### Finding the biaxial strain in the (0001) plane that sets the volume per atom of PtTe (R-3m)

At what biaxial strain in the (0001) plane does the volume per atom of PtTe (R-3m) reach 23.062 Å³, to within 0.020 Å³? We answer this with calculations using vdW-DF-cx in SIESTA. Only the settings 0, +0.5, +1 and +1.5 % can be computed. Intermediate values are not available.

Starting at +0.5 %, the result is 23.100 Å³.

As the current value is too high and stretching a crystal usually gives it more volume, the search moves to 0 %. This gives 23.017 Å³.

The neighbouring settings 0 % and +0.5 % give results on either side of the target of 23.062 Å³, and neither is within the tolerance. Of the two, +0.5 % comes closer, with 23.100 Å³. If the result varied linearly between them, the target would be reached at about +0.27 %.